A screen of crystals that contain platinum by maximum lasting d-shell moment

In this part we want to find which of 15 crystals that contain platinum has a maximum lasting d-shell moment of 2.35 μB, within 0.10 μB. The maximum lasting d-shell moment is calculated for one candidate at a time with PBEsol+DMFT in w2dynamics 1.1.5 on the bands of Quantum ESPRESSO 7.5. For the crystal structures we relied on a previous relaxation done with PBEsol. DMFT describes the paramagnet at 600 K.

The table below lists the maximum instantaneous d-shell moment of each candidate, taken from earlier calculations.

| candidate | structure | max. instantaneous moment of a d shell (μB) |
|---|---|---|
| MnPtGe | P6_3/mmc | 3.59 |
| Fe2PdPt | Pmmm | 2.84 |
| CoNiPt4 | P4/mmm | 1.79 |
| CoCuPdPt | Pmmm | 1.97 |
| MnCo5Pt2 | I4/mmm | 3.54 |
| FePt3 | P4/mmm | 3.02 |
| Ti2MnAl2FePt2 | P-4m2 | 1.86 |
| Fe3Ni2Pt | Pmma | 2.66 |
| MnAlPt | P6_3/mmc | 3.64 |
| Al2PtMo | P4/mmm | 1.79 |
| NiPt | P4/mmm | 1.06 |
| CoNi2Pt12 | I4/m | 1.88 |
| FeCoPdPt | Pmmm | 2.92 |
| CrPdPt2 | P4/mmm | 3.76 |
| Fe2Ni2Pt5Si | P4/mmm | 2.81 |

Previous results for crystals that contain platinum suggest that the maximum instantaneous d-shell moment and the maximum lasting d-shell moment tend to rise together: a larger maximum instantaneous d-shell moment mostly means a larger maximum lasting d-shell moment. We let this guide our choice.

1. The first candidate is Al2PtMo, and its maximum lasting d-shell moment comes out as 0.40 μB.
2. This is lower than we want, so we went to FePt3, whose maximum instantaneous d-shell moment of 3.02 μB is larger. We get 2.87 μB.
3. The linear estimate from the last two results is a maximum instantaneous d-shell moment of about 2.76 μB. We chose Fe2Ni2Pt5Si, the nearest of those left at 2.81 μB, and got 2.60 μB.
4. Following a straight line through the last two points, the target should be at a maximum instantaneous d-shell moment of roughly 2.62 μB. Fe3Ni2Pt (2.66 μB) is the closest remaining candidate, and it gives 2.36 μB.

This crystal fits the target of 2.35 μB, and the search ends after four runs.